## Finding a crystal with a set formation energy among crystals that contain aluminium

We searched 16 crystals that contain aluminium for one with a formation energy of -1.0795 eV/atom (within 0.0400 eV/atom). Candidates were calculated one after another with LDA in GPAW. The mean nearest-neighbour distance of each candidate was already known from earlier calculations and is listed below.

```
candidate   structure  mean nearest-neighbour distance (Å)
GaAlN2            R3m                                1.897
Al6NiCu         P-6m2                                2.442
GaAlAs2          P3m1                                2.437
TiAlCN         P4/mmm                                2.080
TiAl5Rh        P4/mmm                                2.553
AlRh        CsCl type                                2.561
Al2CdSe4          I-4                                2.418
AlGa3As2P2         Pm                                2.373
AlB3P4          P-43m                                2.037
Al3Hg5             C2                                2.734
Ga3AlAs4           Cc                                2.435
TaAlCuPt        F-43m                                2.658
Al2InSb2As       Imm2                                2.584
AlCuO2           R-3m                                1.852
Al3CoNiIr        P3m1                                2.465
ZnAlPS            R3m                                2.296
```

Earlier results for crystals that contain aluminium showed that those with a larger mean nearest-neighbour distance mostly have a higher formation energy. This guided the choice of candidates.

For Al3Hg5, the first candidate, the result was 0.0733 eV/atom.

Since the result was too high, we chose ZnAlPS, with a smaller mean nearest-neighbour distance (2.296 Å). Its result was -0.7668 eV/atom.

Following a straight line through the last two points, we aimed for a mean nearest-neighbour distance of about 2.133 Å. The nearest remaining crystal, TiAlCN at 2.080 Å, gave -1.0684 eV/atom.

This was the crystal we were looking for, so the search ended after three runs.